Sought among 9 crystals that contain chlorine: a minimum direct gap of 8.71 eV, within 0.20 eV. Candidates are calculated one at a time with PBE0 in Quantum ESPRESSO. Before these calculations, all structures were relaxed with r2SCAN+D3(BJ). Mean atomic mass, already known, for each candidate:

| candidate | mean atomic mass (u) |
|---|---|
| Na2CdCl2F2 (P4/mmm) | 38 |
| TiCl2F2 (Cmmm) | 31 |
| K2CdCl2F2 (P4/mmm) | 43 |
| LiCl (rock salt) | 21 |
| LiCl (zinc blende) | 21 |
| LiCl (CsCl type) | 21 |
| PCl2 (P-1) | 34 |
| Rb2CdCl2F2 (P4/mmm) | 56 |
| LiCl (I4/mmm) | 21 |

Among crystals that contain chlorine, those with a higher mean atomic mass have mostly had a smaller minimum direct gap in earlier results, which guides the search. The first candidate, TiCl2F2, gives 3.39 eV. Since the target is undershot, the next candidate is LiCl (rock salt), whose mean atomic mass is lower at 21 u, and it returns 8.74 eV. Close enough to 8.71 eV, so this is the crystal sought.